### Search among crystals of four elements for a given Debye temperature

I am looking for a crystal among 13 crystals of four elements whose Debye temperature is 414.5 K, give or take 10.0 K. Each candidate is calculated separately with SevenNet-0 in SevenNet.

The table below lists the mean nearest-neighbour distance of each candidate from earlier calculations.

| candidate | structure | mean nearest-neighbour distance (Å) |
|---|---|---|
| AlAgRhRu | F-43m | 2.6939 |
| Mg3HgSe2S2 | P3m1 | 2.5220 |
| BaSrTa2O6 | Fm-3m | 2.2217 |
| HfTaRu2O8 | C2/m | 2.0188 |
| Li2TaNbO6 | Amm2 | 1.9199 |
| AlGaPt10P2 | Pmmm | 2.5447 |
| AlGa2Cu3O6 | C2/m | 1.9009 |
| HfTi2MoO8 | C2/m | 1.9981 |
| TiV2CN2 | P-6m2 | 2.1119 |
| In2CuAg4Au | Pmm2 | 2.8875 |
| HfTiPb2O6 | P4mm | 2.0611 |
| VMo3Si4Ge4 | Imm2 | 2.6278 |
| AlGaPN | P3m1 | 2.0694 |

Earlier results for crystals of four elements show that those with a larger mean nearest-neighbour distance mostly have a lower Debye temperature. This relation guides the choice among the candidates.

1. First run: AlGaPN, giving 391.3 K.
2. The value lies below the target, which points to a smaller mean nearest-neighbour distance. The next candidate is HfTi2MoO8, with 1.9981 Å, and it yields 528.3 K.
3. A straight line through the last two points gives a target mean nearest-neighbour distance of roughly 2.0573 Å. Among those left, HfTiPb2O6 is closest at 2.0611 Å, and its result is 306.0 K.
4. Linear estimate from the last two results: a mean nearest-neighbour distance of about 2.0304 Å. Nearest remaining candidate: HfTaRu2O8, with 2.0188 Å. Result: 421.3 K.

This is the crystal I was looking for, so the search ends here.